The question here is at which strain along [001] under uniaxial stress the uniaxial stress of Ir3Ge7 (Im-3m) reaches 1.3 GPa, within 0.2 GPa. Calculations with PBEsol in VASP 6.6.1 are used to answer it. Only the settings -1, -0.5, +0.5 and +1 % can be used for the calculations.

We start at +1 %, which gives 2.3 GPa. The value so far is too high. Since more stretching needs more tensile stress, the next run moves to -0.5 %, which gives -1.2 GPa.

Drawing a straight line through the last two results gives about +0.57 % for the target. The closest setting that can be run is +0.5 %. It gives 1.2 GPa. The value falls within the tolerance of the target, which completes the search in three runs.